The question is which of 12 crystals of three elements has a transverse speed of sound of 5.047 km/s, within 0.200 km/s. I calculated the transverse speed of sound one candidate at a time with PET-OMAD-S in UPET.

From earlier calculations I already had the mean nearest-neighbour distance of each candidate:

| candidate | structure | mean nearest-neighbour distance (Å) |
|---|---|---|
| Cd2HgSe3 | I-4m2 | 2.6373 |
| ZrTiC2 | Pmmn | 2.1982 |
| MgHgTe2 | P3m1 | 2.7991 |
| Mo2SbAs | P-6m2 | 2.5780 |
| MgHg2Te3 | I-4m2 | 2.8033 |
| AlIn3As4 | P3m1 | 2.5669 |
| ZrTi6N7 | R-3m | 2.1166 |
| Cd2HgS3 | P3m1 | 2.5271 |
| Al6Cu2Ir | P2/m | 2.4912 |
| MgTiSe3 | R-3 | 2.5587 |
| KNa3H4 | Pm-3m | 2.5291 |
| Mg5TeSe4 | Imm2 | 2.5895 |

Earlier results for crystals of three elements suggest that the transverse speed of sound is mostly lower when the mean nearest-neighbour distance is larger. That guided my choice.

First I calculated AlIn3As4 and got 2.245 km/s.

That is too low. The next candidate has a smaller mean nearest-neighbour distance. It is ZrTi6N7, at 2.1166 Å, and it gives 5.195 km/s.

This is the one, and the search ends here.